Target density of In4Sn (C2/m): scan over biaxial strain in the (001) plane

Calculations with PBE in GPAW were run for In4Sn (C2/m) to find the biaxial strain in the (001) plane giving a density of 7.16 g/cm³, within 0.01 g/cm³. Runs could be carried out only at -1.5, -0.75, 0, +0.75 and +1.5 %.

The first run, at 0 %, gave 7.05 g/cm³.

The next setting followed from physics: stretching a crystal usually lowers its density. As the value was too low, we ran -0.75 %, which gave 7.13 g/cm³.

Going further in the same direction, we ran the calculation at -1.5 % and obtained 7.16 g/cm³.

That result was close enough to 7.16 g/cm³, so the search stopped after three runs.